**Finding the pressure that gives Sr3CrN3 (P6_3/m) a chosen volume per atom**

We want the volume per atom of Sr3CrN3 (P6_3/m) to come to 17.79 Å³, within 0.10 Å³, and ask which pressure achieves this. The answer comes from vdW-DF-cx calculations in SIESTA. Only the settings 0, 2.5, 5 and 10 GPa are open to calculation, and no values in between can be tried.

Our first calculation is made at 0 GPa. It gives 19.04 Å³. So far the value is too high. Physics gives a clear hint here: pressure lowers the volume per atom. Following that hint, we move to 2.5 GPa and obtain 18.37 Å³. A straight line through the last two runs reaches the target at about 4.7 GPa. The nearest setting available is 5 GPa, which gives 17.82 Å³. That is close enough to the target of 17.79 Å³, so we stop.